Matching a target band gap within a set of crystals with the zinc-blende structure

The search covers 10 crystals with the zinc-blende structure. Target: a band gap of 1.2 eV, within 0.1 eV. Each run is one revPBE calculation in Quantum ESPRESSO 7.5 for one candidate.

Earlier calculations give the mean nearest-neighbour distance of each candidate:

```
candidate  mean nearest-neighbour distance (Å)
InAs                                      2.70
BN                                        1.57
BAs                                       2.09
CoSi                                      2.21
ZnO                                       2.01
BeS                                       2.13
SnC                                       2.21
GeC                                       2.00
SiC                                       1.90
WC                                        2.04
```

We use a trend from earlier results. In crystals with the zinc-blende structure, the band gap is mostly smaller when the mean nearest-neighbour distance is larger.

For GeC, the first candidate, the band gap is 1.7 eV. This is too high. So the next crystal should have a larger mean nearest-neighbour distance. We take BAs, with mean nearest-neighbour distance 2.09 Å. It gives 1.3 eV. So this is the crystal we were looking for.